We are looking among 11 films with (110) faces that contain sulfur for one with an electron affinity of 4.291 eV, give or take 0.100 eV. Candidates are calculated one by one with PBE in VASP 6.6.1.

Here is the band gap of each candidate, taken from earlier calculations:

```json
[
  {"candidate": "HfReTe2S2(110)", "crystal structure": "Imm2", "film": "10.5 Å", "band gap (eV)": 0.18},
  {"candidate": "SrS(110)", "crystal structure": "rock salt", "film": "8.6 Å", "band gap (eV)": 2.22},
  {"candidate": "NiPt3S4(110)", "crystal structure": "Pmmm", "film": "9.0 Å", "band gap (eV)": 0.28},
  {"candidate": "TiS2(110)", "crystal structure": "Pca2_1", "film": "12.7 Å", "band gap (eV)": 0.57},
  {"candidate": "Pb5Se3S2(110)", "crystal structure": "C2/m", "film": "4.1 Å", "band gap (eV)": 0.76},
  {"candidate": "AgPS3(110)", "crystal structure": "C2/m", "film": "17.0 Å", "band gap (eV)": 1.45},
  {"candidate": "Zn2TeS(110)", "crystal structure": "–", "film": "9 Å, S at the surface", "band gap (eV)": 1.08},
  {"candidate": "HfSnS4(110)", "crystal structure": "Imma", "film": "5.2 Å", "band gap (eV)": 1.15},
  {"candidate": "Pb2TeS(110)", "crystal structure": "P4/mmm", "film": "6.3 Å", "band gap (eV)": 0.96},
  {"candidate": "Na2S(110)", "crystal structure": "antifluorite", "film": "13.9 Å", "band gap (eV)": 2.22},
  {"candidate": "Ba3ZnP2S(110)", "crystal structure": "P4/mmm", "film": "9.9 Å", "band gap (eV)": 0.48}
]
```

For films with (110) faces that contain sulfur, earlier results point to a trend: as the band gap goes up, the electron affinity mostly goes down. So a larger band gap suggests a smaller electron affinity, and we pick accordingly. We start with Na2S(110). Its electron affinity is 2.347 eV. That is too low, so we move to a crystal with a smaller band gap: Zn2TeS(110), at 1.08 eV. It gives 4.385 eV. So this is the one, and the search ends here.